# Search for a specified mean nearest-neighbour distance in crystals that contain phosphorus

Which of 11 crystals that contain phosphorus has a mean nearest-neighbour distance of 2.39 Å, within 0.04 Å? We answer this by calculating the mean nearest-neighbour distance of one candidate after another with PBE in CP2K 2026.2.

Below, each candidate is listed with its known mean atomic mass.

```json
[
  {"candidate": "In2AsP", "structure": "P-4m2", "mean atomic mass (u)": 84},
  {"candidate": "Sc2SbP", "structure": "P4/mmm", "mean atomic mass (u)": 61},
  {"candidate": "Al2InP3", "structure": "P3m1", "mean atomic mass (u)": 44},
  {"candidate": "Ca3P2O8", "structure": "R-3m", "mean atomic mass (u)": 24},
  {"candidate": "Ga2InP3", "structure": "Imm2", "mean atomic mass (u)": 58},
  {"candidate": "Ga3In2As2P3", "structure": "Cm", "mean atomic mass (u)": 68},
  {"candidate": "Ca3AsPO8", "structure": "R3m", "mean atomic mass (u)": 27},
  {"candidate": "AlGaSbP", "structure": "R3m", "mean atomic mass (u)": 62},
  {"candidate": "AlSbP2F2", "structure": "P2/m", "mean atomic mass (u)": 41},
  {"candidate": "Au2AsPO8", "structure": "C2", "mean atomic mass (u)": 52},
  {"candidate": "Sc5Al2P7", "structure": "C2/m", "mean atomic mass (u)": 35}
]
```

Earlier results for crystals that contain phosphorus show that those with a higher mean atomic mass mostly have a larger mean nearest-neighbour distance. This guides the choice of candidates. The calculation begins with Au2AsPO8 and yields 1.70 Å. Being below the target, the result calls for a higher mean atomic mass. The next candidate, In2AsP at 84 u, gives 2.62 Å. To lower the result, we select Ga3In2As2P3, with a lower mean atomic mass of 68 u. Its value is 2.45 Å. From the last two results, a linear estimate suggests a mean atomic mass of about 62 u. Among the remaining crystals, AlGaSbP (62 u) is closest, and its value is 2.47 Å. With AlGaSbP, the result departs further from the target, contrary to expectation. Factors other than the mean atomic mass therefore matter, and we continue. Being above the target, the result calls for a lower mean atomic mass. The next candidate, Ga2InP3 at 58 u, gives 2.42 Å. With a result matching 2.39 Å, this crystal is the one sought, identified after five runs.